# The biaxial strain in the (10-10) plane at which Ga3AlN4 (P3m1) reaches a target mean nearest-neighbour distance

Which biaxial strain in the (10-10) plane gives Ga3AlN4 (P3m1) a mean nearest-neighbour distance of 1.9177 Å, within 0.0020 Å? We address this with PET-OMat-S calculations in UPET. Calculations are available only at -2.4, -1.2, 0, +1.2 and +2.4 %.

We begin with 0 %, which gives 1.9410 Å. The result to date is too high. The next step follows from the fact that stretching a crystal usually moves its atoms apart. Setting -1.2 % gives 1.9287 Å.

Fitting a straight line to the last two points gives roughly -2.3 %. The nearest setting we can use is -2.4 %. It returns 1.9174 Å. This agrees with the target within the tolerance, and the search ends.

The full sequence of runs is summarized below.

```
strain (%)  mean nearest-neighbour distance (Å)
0                                        1.9410
-1.2                                     1.9287
-2.4                                     1.9174
```